**Setting the strain normal to the plane of SnS2 (CdI2 type) by varying the biaxial strain in the (0001) plane**

At what biaxial strain in the (0001) plane does the strain normal to the plane of SnS2 (CdI2 type) reach 0.491 %, to within 0.090 %? We answer this with PBE+D3(BJ) calculations in Quantum ESPRESSO 7.5. Since calculations could be done at -1, -0.5, +0.5 and +1 % only, the question must be answered among these values.

A first calculation at +1 % yields -0.966 %.

The value so far is too low. Since a crystal that is stretched in a plane usually gets thinner across it, the next setting to try is +0.5 %, which gives -0.469 %.

The linear estimate from the last two runs is about -0.47 %. The nearest setting we can use is -0.5 %, giving 0.461 %.

The result is therefore acceptable and no further runs are needed.

The complete sequence of runs is set out in the following table.

```json
[
  {"strain (%)": 1, "normal strain (%)": -0.966},
  {"strain (%)": 0.5, "normal strain (%)": -0.469},
  {"strain (%)": -0.5, "normal strain (%)": 0.461}
]
```